## Choice of biaxial strain in the (0001) plane for a target mean nearest-neighbour distance of LuAlO3 (R3c)

The mean nearest-neighbour distance of LuAlO3 (R3c) should reach 1.9343 Å, within 0.0010 Å. The biaxial strain in the (0001) plane needed for this is found by PBEsol calculations in GPAW 26.7.0. Calculations are available only at -0.8, 0, +0.8 and +1.6 %.

At 0 %, the first run yields 1.9427 Å. The result so far is too high. The search continues on the side indicated by the fact that stretching a crystal usually moves its atoms apart, with -0.8 % giving 1.9338 Å.

With the target of 1.9343 Å met within tolerance, no further run is needed. The search took two runs. An interpolation between runs gives about -0.755 % for exactly 1.9343 Å.